# Target band gap for SiO2 (C2): scan of biaxial strain in the (001) plane

Calculations with PBE in ABINIT determine the biaxial strain in the (001) plane that brings the band gap of SiO2 (C2) to 5.71 eV within 0.01 eV. The available settings are limited to -2, -1, 0, +1 and +2 %.

The first run, at 0 %, gives 5.61 eV. Too low, direction unknown from one run. Second run at +2 % gives 5.45 eV. A straight line through the last two runs reaches the target at about −1.2 %. The nearest available setting, −1 %, gives 5.68 eV. Correct direction but too small a step. Run at −2 % gives 5.72 eV. Done: −2 %, 5.72 eV, after four runs. Exactly 5.71 eV lies at about −1.75 %, interpolated between runs.